The aim is to find the biaxial strain in the (001) plane at which HfTiSi4 (F222) attains a density of 5.95 g/cm³, to within 0.02 g/cm³. Calculations with MACE-MPA-0 in MACE provide the answer. Runs are available at -2.4, -1.2, 0, +1.2 and +2.4 % and at no other settings.

The search starts at 0 %, where the result is 6.19 g/cm³. The current result is too high, and stretching a crystal usually lowers its density. The next run therefore uses +1.2 % and yields 6.07 g/cm³. Drawing a straight line through the two latest results puts the target near +2.4 %. At +2.4 %, the closest setting on offer, the result is 5.96 g/cm³. This meets the target of 5.95 g/cm³ within the tolerance, so no further runs are needed.

All of these runs appear in the following table, in the order in which they were carried out.

| strain (%) | density (g/cm³) |
|---|---|
| 0 | 6.19 |
| 1.2 | 6.07 |
| 2.4 | 5.96 |